Question: which of 12 crystals of space group P3 has a band gap of 4.2 eV, within 0.2 eV? The band gap is calculated for one candidate at a time, with PBE in GPAW 26.7.0. Earlier calculations give the mean nearest-neighbour distance of each candidate:

<table>
<tr><th>candidate</th><th>mean nearest-neighbour distance (Å)</th></tr>
<tr><td>HfSi3O8</td><td>1.66</td></tr>
<tr><td>Ge7Pb5</td><td>2.65</td></tr>
<tr><td>ZrSi2GeO8</td><td>1.67</td></tr>
<tr><td>Na3Sc3Ag6AsP5</td><td>2.67</td></tr>
<tr><td>Pd6SiGe2</td><td>2.50</td></tr>
<tr><td>K3SO2</td><td>2.17</td></tr>
<tr><td>Ta3VCr2C6</td><td>2.02</td></tr>
<tr><td>Hf3W2MoN6</td><td>2.10</td></tr>
<tr><td>TiSi3O8</td><td>1.65</td></tr>
<tr><td>K4TaSbO6</td><td>2.21</td></tr>
<tr><td>ZrSi3O8</td><td>1.66</td></tr>
<tr><td>RbKAl2Ge2O8</td><td>1.95</td></tr>
</table>

Among crystals of space group P3, a larger mean nearest-neighbour distance mostly goes with a smaller band gap, according to earlier results. The choice follows this.

First candidate: K4TaSbO6, with a band gap of 3.0 eV. The result is below target. Next comes Ta3VCr2C6, whose mean nearest-neighbour distance is smaller at 2.02 Å, and it gives 0.0 eV. For Ta3VCr2C6 the value went the wrong way. The mean nearest-neighbour distance alone does not decide the outcome. To bring the value up, HfSi3O8 is chosen (mean nearest-neighbour distance 1.66 Å, smaller). Result: 5.0 eV. A straight line through the last two results puts the target at a mean nearest-neighbour distance of about 1.72 Å. Nearest among those left is ZrSi2GeO8 (1.67 Å), which gives 4.3 eV. Close enough to 4.2 eV, so this crystal is the answer. Stopped after four runs.